I wanted the strain along [001] under uniaxial stress at which GaW3N (Pm-3m) has a mean nearest-neighbour distance of 2.1900 Å, to within 0.0020 Å. To find it, I ran PBEsol in VASP. The only settings available for runs are -3.6, -2.4, -1.2 and 0 %.

The first run, at 0 %, gives 2.2110 Å.
The result so far is too high. Since stretching a crystal usually moves its atoms apart, I moved to −1.2 %, which gives 2.2005 Å.
From a linear estimate over the last two runs, the target should be near −2.4 %. The nearest setting I can use is −2.4 %: 2.1902 Å.
The target of 2.1900 Å is met within the tolerance, and the search stops.